### Search over thickness of a film with (111) faces for a target electron affinity of Rb2PdCl6 (Fm-3m)

The aim is an electron affinity of 5.38 eV for Rb2PdCl6 (Fm-3m), within 0.01 eV, and the thickness of a film with (111) faces needed for it is determined by calculation (PBEsol, VASP 6.6.1). Runs are possible at 5.7, 11.4, 17.1 and 22.7 Å and at no other settings.

A first run was made at 5.7 Å, giving 5.15 eV.

Since the first run, at an extreme setting, gave a value that was too low, the settings on one side only are left. The next run is made with 11.4 Å, giving 5.31 eV.

The direction of the last step was correct, but it did not go far enough. At 17.1 Å, further on, 5.38 eV was obtained.

This agrees with the target of 5.38 eV within the tolerance. The search is therefore completed, after three runs.